Worked exercise: using PBE in VASP 6.6.1, determine the share of Ga replaced by Al for which the volume per atom of GaInN2 (P3m1) equals 13.46 Å³ to within 0.03 Å³. The calculations can be carried out only at the following settings: 0, 33.3, 66.7 and 100 %.

The opening run is made at 100 %, and it returns 13.26 Å³. With the first run made at a limit of the range and its value too low, settings on only one side are left for consideration. 66.7 % is selected next. The result is 13.47 Å³. This meets the target of 13.46 Å³ within the tolerance, and the search ends after two runs.